We want the volume per atom of Al3As2P (I-4m2) to come to 22.157 Å³, give or take 0.020 Å³, by changing the strain along [100] under uniaxial stress. Each run is a calculation with PBEsol in GPAW. Only the following settings are available for runs: 0, +0.75, +1.5 and +2.25 %.

The run at 0 % comes first and gives 22.116 Å³. At this stage the value is too low. Physics helps with the next step: stretching a crystal usually gives it more volume. We therefore choose +1.5 %, which gives 22.268 Å³. From a straight line through the last two points we estimate +0.40 %. The closest setting available is +0.75 %, giving 22.193 Å³. No setting meets the target of 22.157 Å³. Its value lies between the results for the neighbouring settings 0 % and +0.75 %, but both miss the tolerance. The nearer one is +0.75 %, which gives 22.193 Å³. Interpolating linearly between them, the target would be reached at about +0.40 %.